This search looks for the biaxial strain in the (001) plane at which the in-plane stress of HfTiO4 (Cmmm) comes to 3.0 GPa, to within 0.6 GPa. PBEsol calculations, run in Quantum ESPRESSO 7.5. The available settings are -1.6, -0.8, +0.8 and +1.6 %, and no others can be run.

At -1.6 % the result is -6.4 GPa. As more stretching needs more tensile stress, a value that is too low calls for a step toward +0.8 %. That run gives 3.0 GPa. This is within tolerance of the target, so the search ends.